## Finding the share of As replaced by Bi at which AlAs (zinc blende) reaches a target gap between filled and empty levels

At what share of As replaced by Bi does AlAs (zinc blende) reach a gap between filled and empty levels of 1.84 eV, within 0.04 eV? Calculations with r2SCAN in the unnamed code can answer that, as follows. Only the following settings can be run: 0, 3.7, 6.25 and 12.5 %.

I started at 6.25 %, which gives 1.50 eV. That is too low, and from one run alone it is not clear which way to go, so a second run is made at 12.5 %. It gives 1.06 eV. Drawing a straight line through the last two points puts the target near 1.4 %. I used 0 %, the closest available setting, and got 1.82 eV. That is within tolerance of the target, so the search stops here.